### Matching a desired elastic constant C11 across crystals that contain nitrogen

To find which of 14 crystals that contain nitrogen reaches an elastic constant C11 of 395.9 GPa within 10.0 GPa, the candidates are calculated one after another with MACE 0.3.16 at the MACE-MPA-0 level.

As a starting point, the formation energy of every candidate is available from earlier calculations, and these values are given in the following table.

```
candidate   structure  formation energy (eV/atom)
ZnSiN2            R3m                       -0.54
Ca3AlN3        P4/mmm                       -0.83
Zr2HfCrN4        P4mm                       -1.42
Ga2PN           P-4m2                       -0.23
ScAlFe4N2       P-6m2                       -0.03
Ti3CrW2N6         P-6                       -0.81
ZrCrSiN3         P3m1                       -0.70
HfTi3Nb2N6       P3m1                       -1.51
Cr2N            P-31m                       -0.42
LaSc2N3         P-3m1                       -1.64
InGe2N       P6_3/mmc                        0.37
ZrCuN2           R-3m                       -0.53
ZrMoN2         P4/mmm                       -0.97
In4CN3          Pm-3m                        0.53
```

The choice of candidates was guided by earlier results for crystals that contain nitrogen, in which a higher formation energy is mostly accompanied by a lower elastic constant C11. The first candidate is Zr2HfCrN4, whose elastic constant C11 comes out as 408.4 GPa. Because the last value is too high, ZrMoN2 is chosen next for its higher formation energy of -0.97 eV/atom, yielding 395.7 GPa. This crystal is therefore the one that was sought, and the search ended there.